Screening crystals with the antifluorite structure for a target formation energy

This search aimed to find, among 13 crystals with the antifluorite structure, one whose formation energy came within 0.0400 eV/atom of -0.6767 eV/atom. Each candidate was calculated in turn with vdW-DF-cx using SIESTA.

For each candidate, the volume per atom from earlier calculations is collected in the table below.

\begin{tabular}{lr}
\hline
candidate & volume per atom (Å³) \\
\hline
Li2O & 8.65 \\
Mg2Si & 21.75 \\
In2Ge & 26.91 \\
Mg2Ge & 22.16 \\
Cd2Pb & 28.61 \\
In2Si & 25.40 \\
In2Bi & 34.60 \\
Rh2P & 14.01 \\
Rh2Sb & 18.31 \\
Mg2Pb & 27.28 \\
In2Sn & 30.93 \\
In2Pb & 32.75 \\
Mg2Sn & 26.23 \\
\hline
\end{tabular}

The choice was guided by earlier results for crystals with the antifluorite structure, in which a larger volume per atom mostly went with a higher formation energy. The calculation for In2Si, the first candidate, gave 0.2388 eV/atom. As the result lay above the target, Rh2Sb was taken next for its smaller volume per atom of 18.31 Å³, and it gave -0.0858 eV/atom. The result was too high. A candidate with a smaller volume per atom was therefore chosen, Li2O at 8.65 Å³, and it gave -1.9354 eV/atom. Based on a linear estimate from the last two results, the target corresponded to a volume per atom of about 15.22 Å³. Next came Rh2P, the nearest remaining candidate (14.01 Å³), which gave -0.6946 eV/atom. With this result the crystal being looked for had been found, after four runs.